Which share of Si replaced by B sets the lattice parameter b of Si3Ge2 (C2/m) to a given value

Target: lattice parameter b of Si3Ge2 (C2/m) equal to 3.87 Å within 0.01 Å, varying share of Si replaced by B. Method PET-OMat-S, code UPET 0.3.1. Only 0, 5.56, 8.33 and 16.67 % can be run, and nothing in between.

First run, at 5.56 %: 3.90 Å. Too high. With a single point the direction is unknown, so a second run at 0 %: 3.94 Å. Fitting a line through the last two results puts the target near 9.7 %. I ran the nearest setting, 8.33 %: 3.87 Å. This meets the target within the tolerance. Total: three runs.